# Finding the biaxial strain in the (11-20) plane that brings GaN (wurtzite) to a chosen electronic permittivity

We look for the biaxial strain in the (11-20) plane that brings the electronic permittivity of GaN (wurtzite) to 6.06, within 0.01, using PBEsol calculations in the unnamed plane-wave code. Only the settings 0, +0.8, +1.6 and +2.4 % are available for calculation.

A first calculation at 0 % yields 5.90. The search starts at an extreme setting, and the value there is too low. That leaves only one direction to go. Setting +0.8 % comes next and yields 5.97. A straight line through the last two runs reaches the target at about +1.83 %. The nearest available setting is +1.6 %, and it gives 6.06. This one is within the tolerance, and the search finishes.